# Adjusting the share of Al replaced by Sc to set the mean nearest-neighbour distance of Al3GaB2N6 (Cm)

The target is a mean nearest-neighbour distance of 1.719 Å for Al3GaB2N6 (Cm), with a tolerance of 0.003 Å. We vary the share of Al replaced by Sc and calculate each setting with PET-OMAD-S in UPET 0.3.1. Only the settings 0, 33.3, 66.7 and 100 % can be computed, and the search is restricted to these values.

The search begins at 33.3 %, with a result of 1.714 Å. The result lies below the target, but a single run says nothing about the direction. A second run at 66.7 % gives 1.727 Å. Settings 33.3 % and 66.7 % bracket the target of 1.719 Å, but neither result lies within the tolerance, and there is no available setting between them. The best we can report is 33.3 %, which gave 1.714 Å. Linear interpolation between the two places the target at about 46 %.